Let's find, for Ga2SeS (P-6m2), the strain along [1-100] under uniaxial stress at which the minimum direct gap is 0.963 eV, allowing 0.010 eV either way. The calculations are done with vdW-DF2 in SIESTA. One thing to keep in mind is that the structures were relaxed beforehand with a different method, PBE+D3(BJ). Here the choice is fixed in advance: a run is possible at -2.4, -1.6, -0.8 and 0 % and at no other setting.

At -1.6 %, the first calculation comes out at 1.076 eV. The result is too high. To find out which way to go, we need a second point, taken at -2.4 %, and it comes out at 1.140 eV.

A straight line through the last two runs hits the target at about -0.19 %. The nearest available setting is 0 %, and there we get 0.936 eV. Somewhere between -1.6 % and 0 % the target must be crossed, so we take -0.8 % and get 1.008 eV. No available setting works. The target of 0.963 eV lies between the results for -0.8 % and 0 %, two neighbouring settings, yet both miss the tolerance. Of the two, 0 % is closest with 0.936 eV. Drawing a line between them, we would hit the target near -0.30 %.